We search 9 crystals that contain sulfur for a volume per atom of 26.1 Å³, within 0.3 Å³, and calculate the volume per atom for one candidate at a time with PET-OMat-S+D3(BJ) in UPET.

The table below lists the known mean atomic mass of each candidate.

| candidate | mean atomic mass (u) |
|---|---|
| Mo4Se3S5 (P3m1) | 65 |
| Zn3TeS2 (P3m1) | 65 |
| Hg4SeS3 (Pm) | 122 |
| Zn2CdS3 (Cmc2_1) | 57 |
| ZnSnS3 (R3c) | 56 |
| SnSeS (C2/m) | 77 |
| Ga2In2Se3S (Cm) | 80 |
| Mo2SeS3 (Imm2) | 61 |
| ScHS2 (Cmc2_1) | 28 |

The choice follows a trend from earlier results. In crystals that contain sulfur, the volume per atom is mostly larger when the mean atomic mass is higher.

1. The search opens with ScHS2, which gives 19.0 Å³.
2. Because the result is too low, we move to a higher mean atomic mass and choose SnSeS (77 u). Its result is 24.4 Å³.
3. This is below the target, so we pick a crystal with a higher mean atomic mass next: Ga2In2Se3S, with a mean atomic mass of 80 u. It gives 26.1 Å³.

That is close enough to 26.1 Å³, and the search ends with this crystal.